In this part I wanted to find out which of 11 crystals of space group Imm2 has a maximum zone-centre phonon frequency without LO shift of 450.2 cm⁻¹, within 20.0 cm⁻¹. I calculated the maximum zone-centre phonon frequency without LO shift for one candidate at a time with r2SCAN in the unnamed plane-wave code. From earlier calculations, I already knew the mean nearest-neighbour distance of each candidate. These values are listed here:

| candidate | mean nearest-neighbour distance (Å) |
|---|---|
| TaNbP2 | 2.5327 |
| ScGa2N3 | 1.9718 |
| Al2Ga3P5 | 2.3632 |
| Ga2Se3 | 2.3814 |
| Al2Ga3N5 | 1.9094 |
| MgCdHg3Te5 | 2.8285 |
| CdHg2S3 | 2.5512 |
| Al2Ga3As5 | 2.4535 |
| LaYAl2O6 | 1.9840 |
| VWN2 | 2.1122 |
| Al2Ga3Sb5 | 2.6588 |

Earlier results for crystals of space group Imm2 show that those with a larger mean nearest-neighbour distance mostly have a lower maximum zone-centre phonon frequency without LO shift. I used this to guide my choice.

I began the search with CdHg2S3 and obtained 282.8 cm⁻¹. The value was too low. I therefore picked Al2Ga3P5, with a smaller mean nearest-neighbour distance of 2.3632 Å, and got 450.9 cm⁻¹. This crystal matches the target of 450.2 cm⁻¹ within the tolerance, which ended my search.